Control of mean nearest-neighbour distance in WS3 (ReO3 type) by biaxial strain in the (001) plane

This memo describes a search for the biaxial strain in the (001) plane at which WS3 (ReO3 type) has a mean nearest-neighbour distance of 2.360 Å, with a tolerance of 0.002 Å. The calculations use GFN1-xTB in tblite 0.8.0. Calculations are available only at the following settings: 0, +1.5, +3 and +4.5 %.

A first calculation at +4.5 % yields 2.375 Å. With the result too high, the next setting is chosen on the side indicated by physics: stretching a crystal usually moves its atoms apart. The run at +3 % returns 2.360 Å. This meets the target: at +3 %, the value is 2.360 Å. In total, two runs were required.